I am looking for the pressure at which the Fermi velocity of InTe (rock salt) comes to 10.55 ×10⁵ m/s (within 0.05 ×10⁵ m/s), using LDA in FLEUR MaX-R8.1. All structures were relaxed beforehand with PBEsol, and I kept them fixed for the calculations reported here. Runs are possible only at 0, 1, 2 and 4 GPa, so the answer has to come from these settings.

My first calculation was at 0 GPa. The result is 10.26 ×10⁵ m/s. First run: extreme setting, value too low. Remaining settings lie on one side. Run at 1 GPa gives 10.54 ×10⁵ m/s. With that, the target of 10.55 ×10⁵ m/s is met within the tolerance, after two runs in total.